## Screening crystals of four elements by effective electron mass

The task is to find which of 10 crystals of four elements has an effective electron mass of 0.298 mₑ, within 0.020 mₑ. The effective electron mass is calculated for one candidate at a time with PBE in GPAW 26.7.0. We start from the minimum direct gap of the candidates, taken from earlier calculations and collected in the table below.

```
candidate	structure	minimum direct gap (eV)
NaScTeS	R3m	1.22
Be2HgTe2Se	I-4m2	0.73
Cd2Pb8Te5S5	Cm	0.94
SrTi2PbO6	Fm-3m	1.92
CsRbGe2Br6	P4/mmm	0.73
TaCd2BiO6	R-3	1.96
NaAlAsI	Fmmm	1.36
Si5GeSnC5	R3	2.17
Na2Ag2BrCl3	Pmm2	2.28
RbNaSn2I6	P4/mmm	0.42
```

For crystals of four elements, earlier results suggest that the effective electron mass is mostly larger when the minimum direct gap is larger. The choice of candidates follows this trend.

For the first candidate, Be2HgTe2Se, the calculation gives 0.106 mₑ.

Too low, so we choose a larger minimum direct gap. The next candidate is NaScTeS (1.22 eV), which gives 0.680 mₑ.

Fitting a straight line to the last two results places the target at a minimum direct gap of about 0.89 eV. Cd2Pb8Te5S5, at 0.94 eV, is the closest of those left, and its result is 0.266 mₑ.

At this point the search has run out of useful candidates. Based on what we have computed and on the rule we followed, the wanted crystal should have its minimum direct gap somewhere between 0.94 eV and 1.22 eV. None of the remaining candidates does. The closest we came was Cd2Pb8Te5S5, with 0.266 mₑ.